This search concerns WS2 (P6_3/mmc). We want the uniaxial strain along x at which its minimum direct gap is 1.84 eV, within 0.01 eV. All runs use PBE+D3(BJ) in the unnamed code. The available settings are 0, +1.2, +1.8 and +2.4 %. No other values can be used.

First we calculate at +1.8 %. This gives 1.71 eV.

This is too low. One run does not show which way to go. So we make a second run at +2.4 %. It gives 1.67 eV.

A linear estimate from the last two runs gives about −0.15 %. The nearest setting available is 0 %. There we get 1.83 eV.

This lies within the tolerance. The search took three runs.